### A crystal with a prescribed surface energy from among films that contain magnesium

Among 12 films that contain magnesium, I looked for one with a surface energy of 0.988 J/m² within 0.030 J/m², calculating the surface energy with SevenNet-l3i5 in SevenNet for one candidate at a time. Earlier calculations provide the mean nearest-neighbour distance for each of the candidates. These values are collected in the table below.

| candidate | crystal structure | film | mean nearest-neighbour distance (Å) |
|---|---|---|---|
| LiMg2Pt(110) | Heusler | 9.0 Å | 2.7210 |
| Mg2SnS3(010) | Immm | 11.0 Å | 2.5867 |
| MgZnCd2S2O2(110) | Amm2 | 7.0 Å | 2.0735 |
| Mg5Te2S3(100) | I-4m2 | 6.4 Å | 2.5144 |
| Mg3Cd3Te2SeS3(10-10) | P31m | 19.5 Å | 2.5431 |
| MgZn3O4(11-20) | R3m | 8.1 Å | 1.9434 |
| Mg3ZnO4(110) | P4/mmm | 10.6 Å | 2.1203 |
| MgBe3O4(010) | Cm | 7.1 Å | 1.6346 |
| Li2Mg(100) | Cmcm | 9.8 Å | 2.8369 |
| MgSiO3(11-20) | R-3 | 9.4 Å | 1.7928 |
| MgSnPb4S6(110) | P2/m | 3.6 Å | 2.6142 |
| La2MgMnO6(11-20) | R-3 | 5.5 Å | 1.9978 |

The choice of candidates was guided by earlier results for films that contain magnesium, in which a larger mean nearest-neighbour distance was mostly accompanied by a lower surface energy.

My first calculation was for Mg5Te2S3(100), giving 0.443 J/m². With the result too low, I selected MgZn3O4(11-20), which has a smaller mean nearest-neighbour distance of 1.9434 Å. It yielded 0.991 J/m². With this result inside the tolerance, I identified this crystal as the one sought.